## Searching films that contain aluminium for a set minimum direct gap

We searched 14 films that contain aluminium for a minimum direct gap of 1.94 eV within 0.07 eV, running LDA in CP2K on one candidate at a time. From earlier calculations, the candidates had the following values of mean nearest-neighbour distance:

\begin{tabular}{lrrr}
\hline
candidate & crystal structure & film & mean nearest-neighbour distance (Å) \\
\hline
Al5GaO9(0001) & – & 13 Å, Ga at the surface & 1.8272 \\
AlB2N3(010) & Cm & 4.0 Å & 1.5299 \\
Al2CS(11-20) & R3m & 6.9 Å & 1.9667 \\
AlGa2As3(010) & Imm2 & 6.0 Å & 2.4265 \\
ScZnAlO4(11-20) & R3m & 4.9 Å & 1.8325 \\
Y2Al4Ga3N9(010) & – & 14 Å, Y at the surface & 1.9197 \\
AlBSb2(11-20) & R3m & 4.0 Å & 2.2802 \\
Al5Ga3In2N10(11-20) & – & 8 Å, In at the surface & 1.8736 \\
AlIn2SbP2(010) & Imm2 & 10.7 Å & 2.5007 \\
AlIn2P3(010) & Cc & 7.0 Å & 2.3843 \\
Al5Ga3B2N10(11-20) & – & 8 Å, B at the surface & 1.7251 \\
AlGaO3(001) & C2/m & 11.1 Å & 1.7735 \\
Zn7Al7Sb2P5S7(11-20) & – & 13 Å, Sb at the surface & 2.3052 \\
AlGaB2N4(11-20) & P3m1 & 7.2 Å & 1.5882 \\
\hline
\end{tabular}

In earlier results for films that contain aluminium, the minimum direct gap was mostly smaller when the mean nearest-neighbour distance was larger. The candidates were chosen with this in mind.

We started with AlIn2SbP2(010), which gave 0.60 eV. This was too low, so the next candidate had a smaller mean nearest-neighbour distance: Al2CS(11-20), at 1.9667 Å. It gave 1.08 eV. The value fell short of the target, so we moved to a smaller mean nearest-neighbour distance and took Al5Ga3B2N10(11-20) (1.7251 Å), which gave 2.16 eV. From a straight line through the two latest results, the target lay near a mean nearest-neighbour distance of 1.7743 Å. We took AlGaO3(001), at 1.7735 Å, and obtained 1.94 eV. It met the target of 1.94 eV, so no further crystals were examined.